We determine, through calculations with SevenNet-l3i5 in SevenNet 0.13.0, the biaxial strain in its plane at which the mean nearest-neighbour distance of ZrHf2Se6 (single layer) equals 2.7031 Å within 0.0020 Å. Because the runs could be performed only at -3, -1.5, 0, +1.5 and +3 %, the search for the wanted value is restricted to these settings.

We begin at 0 %, which yields 2.6917 Å. The value so far was too low. Because stretching a crystal usually moves its atoms apart, the next run used +1.5 %, which gave 2.7031 Å. At +1.5 %, the value of 2.7031 Å satisfies the target of 2.7031 Å, which completes the search in two runs.